Here the task is to find, among 10 crystals of space group Amm2 that contain phosphorus, a crystal with a density of 4.8 g/cm³, within 0.2 g/cm³. The density is calculated in MACE with MACE-MPA-0, candidate by candidate. The following table gives the known mean atomic mass of every candidate.

```
candidate    mean atomic mass (u)
Ta2Au2P3Cl3                  95.5
Ga3InAs3P                    72.5
Ba8Pb2AsP                   134.9
Sr4In2PN                     78.1
Ta2Cu2P3Cl3                  68.8
Ba8Bi2AsP                   135.2
Al3InAsP3                    45.5
AlGa3As2P2                   56.0
FeIrP                        93.0
Ba8Sb2AsP                   120.7
```

Previous results for crystals of space group Amm2 that contain phosphorus show mean atomic mass and density rising mostly together, those with a higher mean atomic mass having a higher density. This guides the selection.

For Ba8Pb2AsP, the first candidate, the calculated density is 5.3 g/cm³. The result is too high. The next candidate therefore has a lower mean atomic mass: Ba8Sb2AsP, at 120.7 u, which gives 4.9 g/cm³. With this result the search is complete after two runs, and this crystal is the one sought.